Which crystal, of 11 crystals that contain cadmium, reaches a band gap of 1.78 eV, within 0.04 eV? Candidates are calculated singly with PBE+D3(BJ) in CP2K 2026.2. Structures had been relaxed with PBEsol before these calculations.

Each candidate's mean atomic mass, known beforehand, is given below.

| candidate | mean atomic mass (u) |
|---|---|
| ZnCd7S8 (P3m1) | 69 |
| Mg2ZnCdO4 (R-3m) | 36 |
| ZnCd3HgTe5 (Cm) | 124 |
| Zn2CdHgTe4 (I-4) | 119 |
| Zn2CdTeSe2 (P3m1) | 88 |
| Cd6Te2SeS3 (P3m1) | 92 |
| BaNa4SrCd2Sb4 (Pm) | 86 |
| ZnCd2S3 (P3m1) | 64 |
| Zn2Cd2TeSe2S (P31m) | 84 |
| ZnCdSn2O4 (Pmm2) | 60 |
| Zn3CdO4 (P3m1) | 47 |

For crystals that contain cadmium, earlier results link a higher mean atomic mass to a smaller band gap in most cases, which helps pick the next candidate.

First: BaNa4SrCd2Sb4. Result: 0.15 eV. The last result is too low. A lower mean atomic mass points to Mg2ZnCdO4 (36 u), which gives 1.79 eV. A match. Search finished after two runs.